# Screening films with (100) faces for ionisation energy

Among 10 films with (100) faces, one with an ionisation energy of 6.9 eV within 0.1 eV is sought. Candidates are calculated one after another using HSE06@PBE in GPAW. The crystal structures were relaxed beforehand with r2SCAN. Values of band gap for the candidates, obtained in earlier calculations, are collected in the table below.

| candidate | crystal structure | film | band gap (eV) |
|---|---|---|---|
| GaTlTe2(100) | I4/mcm | 8.4 Å | 1.331 |
| ZnO(100) | P4_2/mnm | 5.5 Å | 3.266 |
| PbHBrO(100) | Pnma | 10.9 Å | 3.789 |
| Ca2ZnN2(100) | I4/mmm | 3.6 Å | 1.253 |
| Cd3Se2S(100) | Imm2 | 8.6 Å | 2.263 |
| ZnCd2Se2S(100) | I-4m2 | 4.2 Å | 2.864 |
| Al3As2P(100) | I-4m2 | 8.0 Å | 1.940 |
| Li2GePbS4(100) | I-42m | 13.0 Å | 2.780 |
| AlGa4As5(100) | Imm2 | 6.0 Å | 0.883 |
| AlIn2Sb3(100) | I-4m2 | 6.9 Å | 0.659 |

For films with (100) faces, previous results show a higher ionisation energy in most cases where the band gap is larger. This relation directs the search.

1. For the first candidate, ZnCd2Se2S(100), the calculation gives 6.3 eV.
2. This is too low, so a crystal with a larger band gap is taken next: ZnO(100), whose band gap is 3.266 eV. It gives 6.9 eV.

This crystal is therefore the one sought, and the search ends.